# A target c-axis phonon-limited resistivity at 300 K among crystals that contain zinc

A c-axis phonon-limited resistivity at 300 K of 74.0 μΩ cm, within 3.0 μΩ cm, is wanted from one of 12 crystals that contain zinc. Calculations with PBEsol in the unnamed code test the candidates one after another. The table below shows the Drude plasma energy of each candidate, as found in earlier calculations.

```
candidate,Drude plasma energy (eV)
LaZnSi (P6_3/mmc),3.50
NaZnGe (P4/nmm),4.96
Y3Mg2Zn (P-3m1),3.01
Sc2ZnGa (P4/mmm),3.73
ZnPt (WC type),7.73
Zn2InN (R-3m),5.18
CaZn5 (P6/mmm),6.19
ZnPt (P4/mmm),7.46
Y3Zn2Au (P4/mmm),3.43
Y3Zn2Ag (P4/mmm),3.18
ZnNiCu2 (P4/mmm),5.88
LiZnGe (P6_3mc),6.75
```

Among crystals that contain zinc, those with a higher Drude plasma energy mostly have a lower c-axis phonon-limited resistivity at 300 K, according to earlier results. The search follows this.

Starting with Sc2ZnGa, we obtain 23.0 μΩ cm.

The value is too low. Next comes Y3Mg2Zn, whose Drude plasma energy is lower, at 3.01 eV. It gives 94.0 μΩ cm.

Assuming a straight line through the last two results, the target lies at a Drude plasma energy of about 3.21 eV. We pick Y3Zn2Ag, whose Drude plasma energy of 3.18 eV is closest, and get 81.0 μΩ cm.

Since the value is too high, the next candidate has a higher Drude plasma energy. That is LaZnSi, with 3.50 eV. Its result is 74.3 μΩ cm.

LaZnSi gives 74.3 μΩ cm, close enough to 74.0 μΩ cm. The search ends after four runs.